Question: at what thickness of a film with (100) faces does the mean nearest-neighbour distance of NiPdSi2 (Pmn2_1) reach 2.278 Å, within 0.001 Å? I answered this with PBEsol calculations in Quantum ESPRESSO. Only 5.1, 6.8, 8.5 and 10.2 Å can be run, and nothing in between.

At 6.8 Å the result is 2.284 Å.

That is too high, and one run does not show which direction helps, so I ran 5.1 Å as well: 2.278 Å. That is close enough to 2.278 Å to be within the tolerance, so no further runs are needed.